On the biaxial strain in the (0001) plane at which Mo4Te7Se (P3m1) attains a set minimum direct gap

The search concerns Mo4Te7Se (P3m1): which biaxial strain in the (0001) plane gives a minimum direct gap of 0.555 eV, within 0.006 eV? It is carried out with PBE in GPAW 26.7.0. Structures were relaxed beforehand with rev-vdW-DF2, not with the method used here. No settings other than 0, +0.5, +1 and +1.5 % are available for runs.

The search begins at 0 %, which gives 0.635 eV. An extreme setting was used first and produced a result above the target. Only one side of the range is left to search. +1 % gave 0.559 eV. With this, the target of 0.555 eV is matched within the tolerance. The search ends here.